**Selection of a crystal with a given band gap from a set of crystals of three elements**

A band gap of 3.6 eV, within 0.1 eV, is sought among 16 crystals of three elements. For this purpose, the candidates are calculated individually with PySCF at the WC level. The structures used here were obtained from a previous relaxation with PBE.

The table below summarizes the mean atomic mass of each candidate, which does not need to be calculated.

```
candidate	structure	mean atomic mass (u)
Hg2TeSe	P3m1	151.94
ZrHf3N4	Cmmm	85.34
AlIn3P4	Pmm2	61.92
Si6GeSn	P-42m	44.98
In2CdSe4	I-4	93.99
Si3SnO8	C2	27.58
Li2CuGe	F-43m	37.51
CaHfO3	cubic perovskite	53.31
Si2Ge2Sn	R3m	64.03
AlInP2	R3m	50.94
TaNb3P4	C2	72.95
RbHgF3	cubic perovskite	68.61
BaTiO3	P4mm	46.64
Zr2HfO6	P-3m1	50.77
GeSiC2	P-4m2	31.18
InTlBi2	P4/mmm	184.29
```

Earlier results for crystals of three elements show that those with a higher mean atomic mass mostly have a smaller band gap. This was used to guide the choice of candidates.

The first candidate is Si6GeSn, for which a band gap of 0.1 eV is obtained. As the value falls short of the target, a candidate with a lower mean atomic mass is chosen, namely Si3SnO8 (27.58 u), which yields 3.5 eV. As this value lies within the tolerance of the target, the search among the crystals was concluded with this candidate.